The search concerns 10 crystals that contain zirconium. The aim is to find one with a minimum direct gap of 2.14 eV ± 0.10 eV, calculating the candidates one at a time with PBEsol in Quantum ESPRESSO.

The mean nearest-neighbour distance of each candidate is known from earlier calculations and is listed below.

| candidate | structure | mean nearest-neighbour distance (Å) |
|---|---|---|
| ZrTi2O6 | C2 | 1.82 |
| Zr2SiGeO8 | Imm2 | 1.86 |
| MgZrTiO5 | Cmc2_1 | 1.94 |
| ZrHf2TiSe8 | I-42m | 2.56 |
| ZrTiS4 | P2_1/m | 2.47 |
| Zr2HfTiO8 | Amm2 | 2.00 |
| ZrTiN2O | Cm | 2.03 |
| BaMgZrHfO6 | Pmmm | 2.22 |
| Zr3SiO8 | P-43m | 1.90 |
| ZrSiGe4N8 | R3m | 1.93 |

For crystals that contain zirconium, earlier results indicate that the minimum direct gap is mostly smaller where the mean nearest-neighbour distance is larger. This serves as a guide.

The first candidate is Zr2HfTiO8. Its minimum direct gap comes out as 2.90 eV. This is too high, so a crystal with a larger mean nearest-neighbour distance is next: BaMgZrHfO6, with 2.22 Å. It gives 2.09 eV. This crystal is the one sought, and the search ends.